Among 14 crystals that contain lanthanum, we look for one with a formation energy of −1.044 eV/atom ± 0.100 eV/atom. Candidates are calculated one by one with PBEsol in VASP 6.6.1. Table: volume per atom for each candidate, from earlier calculations.

\begin{tabular}{lrr}
\hline
candidate & structure & volume per atom (Å³) \\
\hline
LaPd2Si2 & I4/mmm & 17.83 \\
LaZnSn & Ima2 & 25.05 \\
LaSc2BiO6 & P-3m1 & 14.64 \\
La2Si2O7 & P2\_1/m & 14.61 \\
La4BiSb3 & Pm-3m & 33.95 \\
NaLaZr2O6 & P4/mmm & 13.75 \\
La2GaInO6 & R-3 & 12.81 \\
La2Hg & I4/mmm & 29.87 \\
La2NiPdSi4 & Amm2 & 18.52 \\
LaLuAl2O6 & R32 & 10.32 \\
BaLaCd10 & Pmmm & 24.92 \\
SrLa2FeO6 & R-3 & 13.63 \\
LaNi3B2 & P6/mmm & 11.49 \\
SrLaAgTeO6 & F-43m & 14.04 \\
\hline
\end{tabular}

The choice uses a trend from earlier results for crystals that contain lanthanum: where the volume per atom is larger, the formation energy is mostly higher.

BaLaCd10 is calculated first and gives −0.189 eV/atom. Too high, so next a crystal with a smaller volume per atom: LaPd2Si2, at 17.83 Å³. It gives −0.986 eV/atom. This matches the target of −1.044 eV/atom, so this crystal is the one sought. The search ends after two runs.